Choosing the pressure that gives ZrWO2 (P-6) a wanted density

The question is at which pressure the density of ZrWO2 (P-6) reaches 10.72 g/cm³, within 0.02 g/cm³. Calculations with PBE in VASP 6.6.1 answer it. The only settings that can be computed are 0, 2, 4 and 8 GPa.

The first run is at 0 GPa. It gives 10.53 g/cm³. The last value was too low. It is known that pressure raises the density. We therefore try 2 GPa. With this setting the result is 10.63 g/cm³. By a linear estimate, the target lies at about 3.8 GPa. We take the nearest available setting, 4 GPa. The result is 10.72 g/cm³. The result falls inside the tolerance. The search is complete.

All runs from this section appear in the table below. They are given in the order in which they were made.

```
pressure (GPa)  density (g/cm³)
0                         10.53
2                         10.63
4                         10.72
```